### Finding the pressure that gives AlN (wurtzite) a chosen elastic constant C12

For AlN (wurtzite), what pressure gives an elastic constant C12 of 217 GPa within 4 GPa? Calculations with PET-OMAD-S, done in UPET, will tell us. Runs were not possible at arbitrary settings. We could use 0, 5, 10, 15 and 20 GPa and no others.

At 0 GPa, the starting point, the calculation yields 131 GPa.

We started at the edge of the range of settings. That result was too low, which left only the settings on one side as candidates. Of these, 5 GPa came next, with a result of 154 GPa.

Drawing a straight line through the last two results, we expect the target near 18.7 GPa. We take the closest setting we can, 20 GPa, and get 215 GPa.

That is close enough to the target of 217 GPa, and no further runs were needed. In total the search took three runs.